Finding which of the 14 crystals of space group Cm has a band gap of 0.71 eV, within 0.10 eV, meant calculating the candidates one after the other, which I did with r2SCAN in VASP. The crystal structures themselves had been relaxed beforehand with PBEsol. For every candidate the mean atomic mass was already available, as the table below shows.

```
candidate      mean atomic mass (u)
Ge2Sb2Te3Se2                 103.28
Ge2BiSbSe5                    96.76
Al3GaIn2N6                    38.70
Sn2SeS                        87.11
ZrHf5AlGaN2                  110.84
NbVO4                         34.64
AlGa3In2N6                    45.82
Ge2BiSbTe2Se3                107.57
ZrHf2Pb3O9                    80.92
Zn2SeS                        60.45
Al6SbAsP4                     40.21
Ga2InBN4                      40.14
Al2GaSb2P                     66.36
AlInB3N5                      24.43
```

Among crystals of space group Cm, a higher mean atomic mass has mostly gone with a smaller band gap in earlier results, which helped decide which candidate to try. My first choice was Ge2BiSbTe2Se3, and its band gap turned out to be 0.00 eV. The value fell short, so I went on to Sn2SeS, whose mean atomic mass of 87.11 u is lower. It came out at 0.68 eV. That makes this crystal the one being looked for, and the search stops here.